## Matching a target volume per atom within crystals of space group P31m

Which of 9 crystals of space group P31m reaches a volume per atom of 29.6 Å³? A deviation of up to 0.7 Å³ is accepted. The candidates are calculated one after the other, using PBEsol in VASP. The candidates and their known mean atomic masses are as follows.

| candidate | mean atomic mass (u) |
|---|---|
| Al2GaAg3S6 | 53.30 |
| Ga3In2SbAs3N3 | 68.95 |
| AlGa5N6 | 38.30 |
| Al3Tl3SbAs2P3 | 88.22 |
| CdHg5Se6 | 132.43 |
| In6SbAs5 | 98.77 |
| Sc2AlB3N6 | 19.45 |
| Mg3Hg3Se5S | 91.80 |
| Al3Ga3Sb2As3P | 65.78 |

Earlier results for crystals of space group P31m show a trend. Those with a higher mean atomic mass mostly have a larger volume per atom. This guides the choice of candidates.

First, AlGa5N6 is tried. Its volume per atom is 11.2 Å³.

Since the value is too low, CdHg5Se6 follows. Its mean atomic mass of 132.43 u is higher. The calculation gives 28.9 Å³.

This crystal is the one sought. The search ends after two runs.